For GaN (wurtzite), at which pressure does the mean nearest-neighbour distance come to 1.9381 Å within 0.0010 Å? This is settled by PBEsol calculations in Quantum ESPRESSO. We can run at 0, 1.5, 3, 4.5 and 6 GPa and at no other settings.

We begin at 0 GPa, which gives 1.9458 Å. Current result too high. Physically, pressure usually brings the atoms closer together. That points towards 3 GPa, which returns 1.9361 Å. Since the results at 0 GPa and 3 GPa bracket the target, we try 1.5 GPa, which lies between them, and get 1.9409 Å. Neither 1.5 GPa nor 3 GPa is close enough, although 1.9381 Å lies between their results and no setting exists in between. The nearer of the two is 3 GPa, at 1.9361 Å. A linear estimate gives roughly 2.4 GPa for the target.